### Searching crystals that contain hafnium for a set longitudinal speed of sound

Among 13 crystals that contain hafnium, the aim was a longitudinal speed of sound of 6.85 km/s to within 0.10 km/s. Each candidate was calculated in turn with PET-OMAD-S in UPET. The mean nearest-neighbour distance of each candidate was known from earlier calculations:

\begin{tabular}{lrr}
\hline
candidate & structure & mean nearest-neighbour distance (Å) \\
\hline
ZrHf3Ga2 & Fmm2 & 2.767 \\
HfTiNi2Sn2 & P-4m2 & 2.574 \\
HfTaSi & Ima2 & 2.640 \\
Hf3Nb2N5 & C2/m & 2.195 \\
HfNbSiC & R3m & 2.338 \\
HfZnCu2Se4 & I-4 & 2.418 \\
Hf2Si4Ge3C3 & P3m1 & 2.120 \\
Hf2VCN2 & P3m1 & 2.164 \\
Zr2HfSi3N8 & P1 & 1.808 \\
HfSnN2 & Ima2 & 2.079 \\
ZrHfMo4N6 & P312 & 2.184 \\
YHf2Nb & Pmm2 & 3.024 \\
HfWO4 & Pmmm & 2.024 \\
\hline
\end{tabular}

For crystals that contain hafnium, a larger mean nearest-neighbour distance had mostly come with a lower longitudinal speed of sound in earlier results, so the search followed that trend. For the first candidate, ZrHfMo4N6, the longitudinal speed of sound came out as 7.47 km/s. Too high: the next choice was HfNbSiC, whose mean nearest-neighbour distance was larger at 2.338 Å. The result was 5.24 km/s. Following a straight line through the last two points to a mean nearest-neighbour distance of about 2.227 Å, we chose Hf3Nb2N5 (2.195 Å). The result was 6.07 km/s. The search closed after three runs without a result. Judged by the values obtained and the rule guiding the search, the mean nearest-neighbour distance sought lay between 2.184 Å and 2.195 Å. None of the candidates not yet computed fell within those limits. The closest value was 7.47 km/s, for ZrHfMo4N6.